Which strain along [110] under uniaxial stress gives ZrTiPb2O6 (P4mm) a minimum direct gap of 2.24 eV, within 0.01 eV? To find out, we ran PBEsol calculations in VASP at several settings. The available settings for this search are -3, -2, -1 and 0 %, so the answer has to be taken from these alone.

We begin at 0 %, which yields 2.03 eV. Since the value from the first run is too low and that run already used the end of the range, every remaining candidate lies on one side. The next candidate, -2 %, gives 2.16 eV.

A straight line through the last two runs reaches the target at about -3.2 %. The nearest available setting is -3 %, which gives 2.24 eV. Since this matches the target of 2.24 eV within the tolerance, no further runs are needed.